Out of 8 crystals of space group I4/mmm, which has a density of 7.62 g/cm³, within 0.30 g/cm³? I computed candidates one after another with PBEsol in VASP.

Each candidate's mean atomic mass is known in advance:

| candidate | mean atomic mass (u) |
|---|---|
| LuPd2Si2 | 88.80 |
| Al2NiRu | 53.43 |
| Zr2Ta3C5 | 78.54 |
| Na2Li3F5 | 16.18 |
| Sc2BC2 | 24.95 |
| ZrTi2N3 | 38.16 |
| Ag3Pd | 107.51 |
| CrN | 33.00 |

For crystals of space group I4/mmm, previous calculations show mean atomic mass and density mostly rising together: a higher mean atomic mass, a higher density. The choice follows from that.

Starting with ZrTi2N3: 6.16 g/cm³. As the value fell short of the target, Al2NiRu, whose mean atomic mass is higher at 53.43 u, was calculated next and gave 7.12 g/cm³. Fell short. Next, Zr2Ta3C5, whose mean atomic mass is higher at 78.54 u, gives 11.23 g/cm³. Result: nothing found. To reach 7.62 g/cm³, the crystal would need a mean atomic mass in the range 53.43 u to 78.54 u, judging by the runs so far and the search rule. None of the candidates not yet tried lies there. The closest was Al2NiRu, with 7.12 g/cm³.